We ask at which share of Nb replaced by Ta the shear modulus of NbN (I4_1md) reaches 236.9 GPa, within 1.0 GPa. PBE calculations in the unnamed code answer this. Calculations are available only at 0, 25, 50, 75 and 100 %.

A first run at 0 % yields 231.9 GPa.
The search began at an end of the available settings. That result falls short of the target. The next candidate is 50 %, on the only side left. It yields 242.2 GPa.
A straight line through the last two runs reaches the target at about 24 %. The nearest available setting is 25 %. It gives 237.0 GPa.
The target is reached within the tolerance. In total, three runs were made.